**Tuning the volume per atom of GaAs (zinc blende) by biaxial strain in the (001) plane**

For GaAs (zinc blende), the biaxial strain in the (001) plane is sought at which the volume per atom equals 23.4 Å³ within a tolerance of 0.1 Å³. The calculations use SevenNet-0 in SevenNet. At settings other than -1.5, 0, +1.5 and +3 %, no runs could be done.

The calculation at +1.5 % serves as a starting point and gives 24.1 Å³. The current result is too high, and stretching a crystal usually gives it more volume. This fixes the side on which the next setting is chosen. At -1.5 % the calculation gives 23.4 Å³. The result therefore agrees with the target of 23.4 Å³ within the tolerance, and no further run is needed.